## Matching a wanted Fermi velocity among crystals of space group P4mm

We look among 10 crystals of space group P4mm for a Fermi velocity of 3.096 ×10⁵ m/s, within 0.200 ×10⁵ m/s. The Fermi velocity is computed for a single candidate at a time, using LDA in GPAW. Before these calculations, the structures had been relaxed with PBEsol. The mean atomic mass of every candidate is already known. The table lists it.

```
candidate,mean atomic mass (u)
NiPdSiGe,66.5
TiCuPtW,122.6
GaTlTeSe,120.2
TiNiCuW,88.5
MnFeNiPt,91.1
CoNiSiGe,54.6
TiCuIrW,121.9
NiIrSiGe,87.9
NiPtSiGe,88.6
TiCuRuW,99.1
```

Earlier results for crystals of space group P4mm show a pattern. Those with a higher mean atomic mass mostly have a lower Fermi velocity. This guides the choice of the next candidate.

The first candidate is NiIrSiGe. Its Fermi velocity comes out at 4.799 ×10⁵ m/s.

The result is above the target. We turn to a crystal with a higher mean atomic mass: TiCuRuW, at 99.1 u. Its result is 3.227 ×10⁵ m/s.

This is the crystal the search was looking for.